Screening crystals of space group Pna2_1 for a chosen band gap

We have 13 crystals of space group Pna2_1, and we want the one whose band gap comes to 6.580 eV, give or take 0.200 eV. Each candidate gets its own HSE06@PBE calculation in GPAW 26.7.0. The geometry of each crystal comes from an earlier relaxation with PBEsol.

To guide the choice we have the mean atomic mass for all candidates, as listed here.

```
candidate  mean atomic mass (u)
MgGeN2                    31.24
SiO2                      20.03
MgGeSb2                   85.11
AlAgO2                    41.71
ZnSnN2                    53.03
MgGeP2                    39.72
MgSnN2                    42.76
LiInSe2                   69.93
ZnCl2                     45.43
NbPO4                     31.31
MgSiP2                    28.58
MgGeAs2                   61.69
LiNbO3                    29.57
```

To choose the next candidate, we lean on earlier results for crystals of space group Pna2_1, which show that those with a higher mean atomic mass mostly have a smaller band gap.

The first candidate is ZnSnN2, which gives 1.326 eV. With the value below the target, SiO2 is tried next for its lower mean atomic mass of 20.03 u. The result is 7.513 eV. Linearly, the last two results point to a mean atomic mass near 25.01 u. The closest candidate still open is MgSiP2 at 28.58 u, which gives 2.539 eV. One thing to write down before we move on: this search finished without a hit. The rule we searched by and the numbers so far both point to a mean atomic mass between 20.03 u and 28.58 u, yet none of the candidates left untried has one in that range. Of everything we ran, SiO2 came closest, at 7.513 eV.